This entry records a search for the biaxial strain in the (0001) plane at which YAlO3 (R-3c) has a minimum direct gap of 5.227 eV, to within 0.030 eV. All runs use PBE in CP2K 2026.2. Calculations could be carried out only at the following settings: -1.5, 0, +1.5 and +3 %.

The series began at +3 %, with a result of 4.543 eV. Since the first run already sat at the end of the range and fell short of the target, the only settings left to test are on the opposite side. Setting 0 % was taken next and gave 5.113 eV. The change was in the right direction but insufficient, so the setting was moved further, to −1.5 %. It gave 5.216 eV. The target is thus met within the tolerance, and the search concludes.

The following table lists the runs in the order of their execution.

| strain (%) | minimum direct gap (eV) |
|---|---|
| 3 | 4.543 |
| 0 | 5.113 |
| −1.5 | 5.216 |